### Picking out one of the crystals of space group P2/m by its electronic permittivity

The task is to pick, from 13 crystals of space group P2/m, one with an electronic permittivity of 2.9, allowing 0.1 either way. The electronic permittivity of each candidate is calculated with PBE+D3(BJ) in VASP, one at a time. The following table gives, for each candidate, the minimum direct gap found in earlier calculations.

| candidate | minimum direct gap (eV) |
|---|---|
| SnPb3I8 | 1.996 |
| CaZnCl4 | 3.801 |
| SnPbI4 | 1.876 |
| MgZnBr4 | 3.396 |
| ScAgBr4 | 1.347 |
| CaCdH4O4 | 2.786 |
| CaCdBr4 | 2.991 |
| AgSbBr4 | 1.399 |
| MgZnH4O4 | 3.213 |
| CaMgCl4 | 4.977 |
| ScAgCl4 | 1.766 |
| ZnCdCl4 | 3.696 |
| Al2PBrCl2 | 1.934 |

Earlier results for crystals of space group P2/m show that those with a larger minimum direct gap mostly have a lower electronic permittivity. We used this to guide our choice of candidates. We start with ScAgCl4. Its electronic permittivity is 3.8. Since we are above the target, we look for a larger minimum direct gap. For CaCdH4O4 it is 2.786 eV, and the result is 3.1. Drawing a straight line through the last two results, we expect the target near a minimum direct gap of 3.077 eV. The closest remaining candidate is CaCdBr4 (2.991 eV), which yields 3.7. The result for CaCdBr4 does not fit the rule of thumb, since it lies further from the target than before. More than the minimum direct gap must play a part, so we keep searching. We need to bring the value down, so the next crystal should have a larger minimum direct gap. We pick ZnCdCl4 (3.696 eV) and get 3.5. That lies above the target, so we move to CaZnCl4, which has a larger minimum direct gap of 3.801 eV. The calculation gives 3.2. That is too high. The next candidate should have a larger minimum direct gap, so we choose CaMgCl4, with 4.977 eV, and obtain 2.9. With this result the crystal meets the requirement, and the search stops.